We seek, among 10 crystals that contain oxygen, one with a band gap of 3.697 eV (tolerance 0.100 eV). Candidates are calculated one by one with PBEsol in the unnamed code. The candidates and their formation energies, as found in earlier calculations, are given in the table.

```
candidate            formation energy (eV/atom)
Li2VO2F (C2/m)                           −2.511
SrTa2O6 (P-31m)                          −3.058
HfTiO4 (P4/mmm)                          −3.149
Sr2CaHf3O9 (P4/mmm)                      −3.336
CdSn5O6 (Cm)                             −1.168
TiTaNbO6 (C2/m)                          −2.828
Al2SiGeO7 (Cm)                           −2.599
CuBiTeO (P4/nmm)                         −0.580
HfTiSiGeO8 (Pm)                          −2.709
CuScO2 (R3m)                             −2.089
```

Earlier results for crystals that contain oxygen show that those with a higher formation energy mostly have a smaller band gap. This guides the choice.

Candidate 1 is SrTa2O6, with a band gap of 4.399 eV. Since the value exceeds the target, we choose a higher formation energy: Al2SiGeO7 (−2.599 eV/atom), which gives 3.670 eV. We have found the crystal matching 3.697 eV, after two runs.